Calculations (PET-OMat-S, UPET 0.3.1) are used to find at which share of S replaced by Se the density of NaLiS2 (P3m1) equals 1.99 g/cm³, to within 0.07 g/cm³. Only the settings 0, 25, 50, 75 and 100 % are available for calculation.

The search begins at 100 %, which gives 3.39 g/cm³. Since the first run, at the outermost setting, came out too high, the search is confined to the settings on one side of it. The next run, at 75 %, gave 3.06 g/cm³. The value moved toward the target without reaching it. At 25 %, further along, 2.38 g/cm³ is obtained. Right direction, too short a step. A run further on, at 0 %, gives 1.98 g/cm³. This falls within the tolerance, so no further settings were tried.